This search looks for the biaxial strain in the (100) plane that gives Bi2SeO2 (I4/mmm) a volume per atom of 18.388 Å³, within 0.040 Å³. Each run is a calculation with HISS in the unnamed plane-wave code. The calculations could be run only at 0, +1, +2 and +3 %.

The first run, at 0 %, gives 18.153 Å³. The value stands too low at this point. Because stretching a crystal usually gives it more volume, the right move is clear. The search goes to +1 %. There it finds 18.390 Å³. This meets the target closely enough, and the search ends.